## Crystals that contain yttrium: screening by minimum direct gap

Which of these 13 crystals that contain yttrium reaches a minimum direct gap of 4.182 eV within 0.100 eV? Running them in turn with PBEsol in the unnamed plane-wave code. Each candidate already has a calculated formation energy. The values are below.

| candidate | formation energy (eV/atom) |
|---|---|
| Y3AlO6 (R3) | -3.41 |
| YScAl2O6 (P-3m1) | -3.31 |
| LaY2GaO6 (P3m1) | -2.95 |
| YScTa2O8 (Cm) | -3.19 |
| YInAsN (P3m1) | -0.74 |
| YAl4N5 (C2/m) | -1.29 |
| YVO4 (I4_1/a) | -3.07 |
| LaYSe3 (Pnma) | -1.95 |
| LaYO3 (R32) | -3.49 |
| KYPdO3 (Imm2) | -1.93 |
| YScTa2O8 (C2) | -3.27 |
| Y7AlN8 (Cm) | -1.60 |
| YCu3Se3 (R-3) | -0.75 |

Among crystals that contain yttrium, earlier results link a higher formation energy to a smaller minimum direct gap in most cases. The choice follows this. Began with YScTa2O8 (Cm), which gives 3.892 eV. Too low a result points to a lower formation energy, and Y3AlO6, at -3.41 eV/atom, is calculated next, yielding 4.663 eV. Linear estimate for formation energy: -3.27 eV/atom. YScTa2O8 (C2) is closest among those left, with -3.27 eV/atom. Value 3.921 eV. Under target, so lower formation energy next. Candidate YScAl2O6, formation energy -3.31 eV/atom. Result: 4.186 eV. This is the crystal we were looking for. The search ends.